Using rev-vdW-DF2 in Quantum ESPRESSO, we look for the biaxial strain in the (010) plane at which PdSe2O5 (C2/c) reaches a band gap of 0.745 eV, allowing 0.008 eV either way. Only a fixed set of settings is available for runs, namely -3, -2, -1 and 0 %.

Our first run is at 0 %, with a result of 0.848 eV. The first run already used the setting at one end of the range, and the result came out too high. That leaves only the settings on one side, so the next run uses -1 %, which gives 0.799 eV. The last two runs, joined by a straight line, point to about -2.1 %. So we take -2 %, the closest available setting, which gives 0.747 eV. That lands within the tolerance, so we are done after three runs.